# Minimum direct gap of Ta2O5 (I4/mmm) as a function of pressure

The pressure giving Ta2O5 (I4/mmm) a minimum direct gap of 2.19 eV (within 0.01 eV) is sought. Each run uses r2SCAN+rVV10 in VASP. Relaxation was done separately, with PBEsol. Runs are available only at 0, 2.5, 5 and 7.5 GPa.

Run 1, at 2.5 GPa: 2.14 eV.

To see which way to go from a value that is too low, run at 5 GPa. It gives 2.19 eV.

That meets the tolerance. No further runs needed.